Searching among crystals that contain arsenic for a wanted minimum direct gap

In this part I wanted to find out which of 9 crystals that contain arsenic has a minimum direct gap of 2.000 eV, within 0.050 eV. I calculated the minimum direct gap for one candidate at a time with SCAN in GPAW 26.7.0. For the geometry of each crystal I used structures relaxed earlier with PBEsol. Since the mean atomic mass was already available for all candidates, I collected it in this table.

```
candidate            mean atomic mass (u)
Al2GaAs2P (P3m1)                     50.8
Al2GaInAs3P (Amm2)                   61.8
Al3Ga3As4P2 (Cm)                     54.3
Al4Sb3As (P3m1)                      68.5
GaBAs2 (R3m)                         57.6
Al3As2P (Cc)                         43.6
Al5Ga2InAs6P2 (Pm)                   56.3
AlGa2As2P (Cm)                       57.9
Al2GaInSbAs3 (Amm2)                  73.1
```

For crystals that contain arsenic, earlier results suggest that the minimum direct gap is mostly smaller when the mean atomic mass is higher. I used this rule to pick candidates.

I started with AlGa2As2P, which gave 1.738 eV. To bring the result up, I went to Al3Ga3As4P2, which has a lower mean atomic mass (54.3 u). Its result was 1.488 eV. Against my expectation, Al3Ga3As4P2 moved the result away from the target. So other things besides the mean atomic mass must play a role, and I carried on. Since the result was below the target, I moved to a lower mean atomic mass and tried Al3As2P (43.6 u), which gave 2.001 eV. I took this crystal as the answer, having made three runs.